Matching a required minimum direct gap within crystals that contain hafnium

This entry records a search among 10 crystals that contain hafnium for one with a minimum direct gap of 3.0 eV, within 0.1 eV. Candidates are calculated one after another with PBE, using CP2K 2026.2.

Previously calculated values of the volume per atom are as follows for each candidate.

```
candidate          structure  volume per atom (Å³)
HfAu2S3                   Cc                  27.7
Hf2SiGeO8              I-4m2                  11.4
SrHfS3      cubic perovskite                  24.5
HfSi5Ge6                  C2                  23.4
CaZrHfPbO6             F-43m                  14.1
Mg4HfN4                P-43m                  13.4
Sr2ZrHfO6               C2/m                  14.1
Cs2HfWCl6              P-3m1                  29.4
HfTiO4                  Cmmm                  11.6
Zr3Hf2O10               R-3m                  11.0
```

For crystals that contain hafnium, previous results suggest that the minimum direct gap is mostly smaller when the volume per atom is larger, and the candidates are chosen with this in mind.

1. The search starts with HfSi5Ge6, which gives 0.6 eV.
2. The value is below the target. The next candidate has a smaller volume per atom: Zr3Hf2O10, at 11.0 Å³, which gives 3.7 eV.
3. Too high, so CaZrHfPbO6 is chosen next for its larger volume per atom of 14.1 Å³. Its result is 3.0 eV.

With this result the crystal sought has been found, and the search ends.